# Finding the biaxial strain in the (001) plane at which Si10GeSn (Cm) reaches a target volume per atom

This section determines which biaxial strain in the (001) plane brings the volume per atom of Si10GeSn (Cm) to 21.851 Å³ within 0.050 Å³, using SevenNet-0 in SevenNet. Calculations are available only at -1.2, 0, +1.2 and +2.4 %.

A first calculation at 0 % yields 21.530 Å³. So far the value is too low. It is known that stretching a crystal usually gives it more volume. The next run accordingly used +1.2 % and obtained 21.858 Å³. This satisfies the tolerance around the target 21.851 Å³, and the search concludes after two runs. Interpolation between the runs places the exact value of 21.851 Å³ at about +1.17 %.